## Tuning the volume per atom of LiTaO3 (R-3c) through the share of Li replaced by Na

The aim of this part of the work was to locate the share of Li replaced by Na for which the volume per atom of LiTaO3 (R-3c) equals 11.62 Å³ within a tolerance of 0.06 Å³. The calculations were carried out with SevenNet-0 in SevenNet. Since runs are possible only at 0, 25, 50, 75 and 100 %, the answer is restricted to these values.

The search started from 0 %, which gives a value of 10.96 Å³. With the first run at the edge of the range giving too low a value, the search could continue in one direction only, and the run at 50 % then gave 11.63 Å³. This is close enough to the target of 11.62 Å³ to fall within the tolerance, which ended the search. Interpolation between the existing runs indicates that exactly 11.62 Å³ corresponds to a setting of about 49.3 %.